Adjustment of the share of Al replaced by Ga for a chosen volume per atom of LiAlO2 (P4_12_12)

Calculations with VASP at the PBE level were used to find the share of Al replaced by Ga for which the volume per atom of LiAlO2 (P4_12_12) lies within 0.040 Å³ of 11.591 Å³. I could run the calculations only at the following settings: 0, 25, 50, 75 and 100 %.

A first run at 25 % resulted in 10.947 Å³.

The value was too low. Since one run alone does not indicate the direction, a second run followed at 0 %, giving 10.731 Å³.

From a straight line through the previous two runs, I estimated about 100 %. The nearest setting available was 100 %, where the value came out as 11.607 Å³.

With this value inside the tolerance, I ended the search, having made three runs.

All of the calculations discussed above are summarised in the following table in order of execution.

| share replaced (%) | volume per atom (Å³) |
|---|---|
| 25 | 10.947 |
| 0 | 10.731 |
| 100 | 11.607 |